Finding a suitable formation energy among crystals of space group P4/mmm

The aim is to find, among 9 crystals of space group P4/mmm, a crystal whose formation energy is −2.69 eV/atom to within 0.10 eV/atom. Candidates were calculated one after another using LDA in GPAW 26.7.0.

The table below gives, for each candidate, the mean nearest-neighbour distance obtained in earlier calculations.

```
candidate  mean nearest-neighbour distance (Å)
YScN2                                    2.314
Ge4Se3S                                  2.695
HfTiPb2O6                                2.120
Ba2ScTaO6                                2.144
WMo2                                     2.697
K2TaNbSe6                                2.705
VW2MoSi8                                 2.547
Cu2ClF                                   2.214
RbNaPb2I6                                3.322
```

Earlier results for crystals of space group P4/mmm show that those with a larger mean nearest-neighbour distance mostly have a higher formation energy. This tendency guides the choice of the next candidate.

A first calculation on YScN2 yields −2.11 eV/atom.

The next candidate is HfTiPb2O6, selected for its smaller mean nearest-neighbour distance of 2.120 Å, since the previous value was too high. Its result is −2.68 eV/atom.

This crystal meets the target within the tolerance and is the one sought.